Among 17 crystals that contain zinc, we look for a transverse speed of sound of 2.29 km/s within 0.06 km/s, computing each candidate with SevenNet-0 in SevenNet. For each candidate, the mean nearest-neighbour distance is known from earlier calculations. The table lists these values.

| candidate | structure | mean nearest-neighbour distance (Å) |
|---|---|---|
| ZnCu2PbS4 | I-42m | 2.362 |
| ZrZn3 | Cu3Au type | 2.877 |
| ZnCd2TeSeS | Pmn2_1 | 2.574 |
| Zn4SiGeO8 | I-4 | 1.793 |
| Zn4CdS5 | I-4m2 | 2.386 |
| ZnAgAsO4 | I-4 | 1.864 |
| Zn4CdO5 | I-4m2 | 2.031 |
| MgZn6CdS8 | P-42m | 2.387 |
| Zn4SO3 | P-43m | 2.068 |
| Zn5PbSe6 | P3m1 | 2.522 |
| Mg4ZnNi3O8 | P-6m2 | 2.038 |
| LaZn | CsCl type | 3.256 |
| Mg3Zn4CdO8 | Pm | 2.005 |
| Ba2ZnS3 | P-6 | 2.552 |
| TaZnO3 | cubic perovskite | 2.165 |
| Zn2PbTe2Se | Cm | 2.662 |
| Zn2AlIn3O8 | R-3m | 2.035 |

Among crystals that contain zinc, a larger mean nearest-neighbour distance has mostly gone together with a lower transverse speed of sound in earlier results, and the search makes use of this.

1. The search opens with Mg3Zn4CdO8. Its transverse speed of sound is 2.90 km/s.
2. To lower the result, we pick MgZn6CdS8, whose mean nearest-neighbour distance is larger at 2.387 Å. The calculation gives 2.65 km/s.
3. From a linear estimate through the last two points, the target lies at a mean nearest-neighbour distance of about 2.937 Å. ZrZn3, at 2.877 Å, comes closest and returns 2.30 km/s.

The value meets the target of 2.29 km/s within the tolerance, so this crystal is the one we want.